The question here is at which biaxial strain in the (100) plane the volume per atom of Cd4TeSeS2 (Amm2) reaches 28.541 Å³, within 0.040 Å³. We answer it with calculations using PET-OMat-S+D3(BJ) in UPET. Calculations are available only at the following settings: -1.6, -0.8, 0, +0.8 and +1.6 %.

We start at -1.6 %, which gives 27.853 Å³.

Given that the value is too low and that stretching a crystal usually gives it more volume, the appropriate next setting is 0 %. It yields 28.299 Å³.

Drawing a straight line through the last two results, we expect the target at about +0.87 %. The run at +0.8 %, the nearest setting we can use, gives 28.525 Å³.

This is within the tolerance, so the search stops here.